Sought is the biaxial strain in the (001) plane at which FePt (P4/mmm) has a volume per atom of 13.97 Å³, within 0.03 Å³. Calculations with SevenNet-0 in SevenNet 0.13.0 are used. Only -1.6, -0.8, 0, +0.8 and +1.6 % are supported as settings for new runs.

Starting at 0 %, the result is 14.05 Å³.

It is known that stretching a crystal usually gives it more volume. With the current value too high, -1.6 % was therefore chosen next, and 13.78 Å³ was obtained.

Linear estimation from the last two runs gives about -0.47 %. The run is made at -0.8 %, the closest available, with the result 13.92 Å³.

The search ends without a match. The results for -0.8 % and 0 %, which are adjacent settings, bracket 13.97 Å³, yet both fall outside the tolerance. -0.8 % comes closest, at 13.92 Å³. Linear interpolation places the target at roughly -0.49 %.

The table below gives every run described above, in the sequence in which the runs were carried out.

| strain (%) | volume per atom (Å³) |
|---|---|
| 0 | 14.05 |
| -1.6 | 13.78 |
| -0.8 | 13.92 |